Problem: at which pressure does the volume per atom of Ni2Ge (P6_3/mmc) reach 11.53 Å³, within 0.05 Å³? We answer this with PET-OMat-S calculations in UPET. Calculations are available only at the following settings: 0, 5, 10, 15 and 20 GPa.

A first calculation at 0 GPa returns 11.85 Å³.

Physics tells us that pressure lowers the volume per atom. With the current value too high, the search moves to 10 GPa, which gives 11.27 Å³.

The linear estimate from the last two runs is about 5.5 GPa. Taking the nearest setting, 5 GPa, we find 11.54 Å³.

We have reached the target of 11.53 Å³ within the tolerance, so we stop.